# Finding the strain along [100] under uniaxial stress at which SnO2 (rutile) has the desired volume per atom

This search concerns SnO2 (rutile): which strain along [100] under uniaxial stress brings its volume per atom to 12.61 Å³, within 0.01 Å³? Each run is a calculation with MACE-MPA-0 in MACE. Calculations are possible at -2, -1, 0, +1 and +2 % and at no other settings.

A first run is made at 0 %. It gives 12.53 Å³. As stretching a crystal usually gives it more volume, and the present result is too low, the setting +2 % lies on the appropriate side. Its run gives 12.61 Å³. Since this is within the tolerance, the search is closed, having taken two runs in total.